## Identification of a crystal with a given density among crystals of space group P6_3/mmc

One of 12 crystals of space group P6_3/mmc is to be identified whose density comes to 4.1 g/cm³, within 0.3 g/cm³. The candidates are calculated in turn with PBE in the unnamed plane-wave code.

For all candidates the mean atomic mass is available in advance. It is listed below.

```
candidate  mean atomic mass (u)
SnO                        67.4
NiCu4                      62.6
NbPbI                     142.3
Re                        186.2
SrO                        51.8
CaH                        20.5
KCl                        37.3
BeH                         5.0
Mg5O                       22.9
CaGaI3                     98.1
MgH                        12.7
CaTa2                     134.0
```

For crystals of space group P6_3/mmc, previous calculations indicate that the density is mostly higher where the mean atomic mass is higher. The candidates are selected on this basis. Re is calculated first and gives 20.7 g/cm³. Since the value is too high, the search moves to a lower mean atomic mass and takes MgH (12.7 u), which yields 1.7 g/cm³. By a linear estimate, the target corresponds to a mean atomic mass of about 34.6 u. The candidate nearest to this, KCl at 37.3 u, yields 1.6 g/cm³. Against the expected tendency, KCl lies further from the target than the previous candidate. The mean atomic mass is thus not the only factor, and the search goes on. Since the value is too low, the search moves to a higher mean atomic mass and takes SnO (67.4 u), which yields 5.7 g/cm³. A straight line through the two latest results reaches the target at a mean atomic mass near 55.7 u. With 51.8 u, SrO is the nearest remaining candidate and gives 4.2 g/cm³. With this result the search among the crystals is complete, after five runs.